Tuning the effective electron mass of ZrO2 (fluorite) by pressure

At which pressure does the effective electron mass of ZrO2 (fluorite) reach 0.75 mₑ, within 0.01 mₑ? Calculations with PBE in FLEUR answer this. Runs are available only at 0, 3, 6 and 9 GPa.

At 9 GPa, the first result is 0.72 mₑ. Run one, at the end of the available range, fell short of the target. This left settings on a single side only. The next choice was 3 GPa, with a result of 0.80 mₑ. A straight line through the last two runs reaches the target at about 6.8 GPa. The nearest available setting, 6 GPa, gives 0.77 mₑ. No available setting meets the target of 0.75 mₑ. The results for the neighbouring settings 6 GPa and 9 GPa bracket it, but both lie outside the tolerance. 6 GPa comes closest, at 0.77 mₑ. A straight line between the two results crosses the target near 7.2 GPa.